I have 14 hydrogen interstitials to choose from, and I want one with a defect formation energy of 1.355 eV within 0.100 eV. I compute the defect formation energy for one candidate at a time, with r2SCAN in GPAW.

Here are the known values of the maximum shift of a host atom for the candidates, taken from earlier calculations.

| candidate | crystal structure | defect | max. shift of a host atom (Å) |
|---|---|---|---|
| AlF3 | ReO3 type | H interstitial, cell of 33 atoms | 0.010 |
| MgZn4O5 | Cm | H interstitial, cell of 31 atoms | 0.364 |
| TiB2 | P6/mmm | H interstitial, cell of 25 atoms | 0.036 |
| Al2GaInSe6 | R3 | H interstitial, cell of 31 atoms | 0.439 |
| Li2S | antifluorite | H interstitial, cell of 49 atoms | 0.026 |
| TaB2 | P6/mmm | H interstitial, cell of 25 atoms | 0.081 |
| BaSr3F8 | Pm-3m | H interstitial, cell of 25 atoms | 0.015 |
| Ge4SnTe3Se2 | Cm | H interstitial, cell of 31 atoms | 0.565 |
| Ta2O5 | Pbam | H interstitial, cell of 29 atoms | 0.400 |
| Na2H | CdI2 type | H interstitial, cell of 28 atoms | 0.077 |
| CdAs2 | I4_122 | H interstitial, cell of 25 atoms | 0.555 |
| Ge5C | P3m1 | H interstitial, cell of 25 atoms | 0.759 |
| HfB2 | P6/mmm | H interstitial, cell of 25 atoms | 0.056 |
| B2AsP | P-4m2 | H interstitial, cell of 33 atoms | 0.474 |

For hydrogen interstitials, the defect formation energy is mostly lower where the maximum shift of a host atom is larger, according to earlier results. This guided my choice.

I started with the H interstitial in TiB2. Its defect formation energy comes out as 1.604 eV. Above target, so the next candidate is the H interstitial in TaB2, with a larger maximum shift of a host atom of 0.081 Å. It gives 2.733 eV. The rule of thumb failed for the H interstitial in TaB2, whose result moved away from the target. The maximum shift of a host atom alone does not settle it, so the search continues. Since the result is too high, I moved to the H interstitial in Al2GaInSe6, whose maximum shift of a host atom is larger at 0.439 Å. The result is 1.399 eV. This is the crystal I was looking for, so the search ends after three runs.